Search among crystals that contain hafnium by density

A density of 5.2 g/cm³, within 0.3 g/cm³, is the target for a search among 14 crystals that contain hafnium. Each candidate is calculated in turn with PBE in SIESTA. The table below lists the known mean atomic mass of each candidate.

| candidate | structure | mean atomic mass (u) |
|---|---|---|
| HfSi2SnO8 | Pmmm | 40.11 |
| Ca2HfGeO6 | Fm-3m | 42.73 |
| ZrHf2TiO8 | Cmm2 | 52.01 |
| ZrHfSe4 | P2_1/c | 97.60 |
| HfSi2SnSe8 | Pmmm | 82.09 |
| HfTiNb2O8 | Cm | 45.01 |
| HfTiPb2O6 | Pmm2 | 73.68 |
| YZrHf2 | Pmm2 | 134.28 |
| SrCaHf2O6 | P4/mmm | 58.07 |
| Hf3Zn | Pmm2 | 150.21 |
| SrHfSb2Te2 | P4mm | 127.47 |
| HfTiV2O8 | Cm | 38.02 |
| HfTaNi6 | P-6m2 | 88.95 |
| ZrHfTiN3 | I4mm | 59.93 |

The choice is guided by earlier results for crystals that contain hafnium, in which a higher mean atomic mass mostly came with a higher density.

The density of HfTaNi6, taken first, comes out as 11.7 g/cm³. A lower mean atomic mass is sought because the last value is too high. The candidate HfTiV2O8 (38.02 u) is taken and gives 5.1 g/cm³. This is the crystal that was looked for. The search is concluded after two runs.